# Screening crystals that contain zinc for a given value of band gap

One candidate at a time, PBE+D3(BJ) calculations in Quantum ESPRESSO 7.5 give the band gap of 10 crystals that contain zinc, with the aim of reaching 0.6 eV within 0.1 eV. Structural relaxation had been done earlier, with PBE. The candidates are listed below together with their known mean atomic masses.

| candidate | structure | mean atomic mass (u) |
|---|---|---|
| Zn2SeS | P6_3mc | 60 |
| Mg2Zn3Te4Se | R3m | 83 |
| MgZnSiSnO6 | R3 | 33 |
| MgZnSi2O6 | R3 | 24 |
| MgZnTe2 | P-4m2 | 86 |
| BaZnO2 | P3_121 | 59 |
| Mg5Zn3Se8 | R3m | 59 |
| ZnSnN2 | Pna2_1 | 53 |
| ZnSnO3 | C2/m | 46 |
| Mg3Zn2O5 | C2/m | 28 |

Since earlier results for crystals that contain zinc show that those with a higher mean atomic mass mostly have a smaller band gap, the mean atomic mass of each candidate offered a guide to where its band gap would lie. For the first candidate, Mg5Zn3Se8, the calculated band gap is 0.0 eV. This is below the target, and ZnSnN2 is chosen next for its lower mean atomic mass of 53 u. It yields 0.2 eV. According to a straight line through the last two results, a mean atomic mass of about 41 u should meet the target. The closest of the remaining crystals is ZnSnO3, with 46 u, which gives 0.7 eV. The search ends here, as this crystal is the one that was looked for.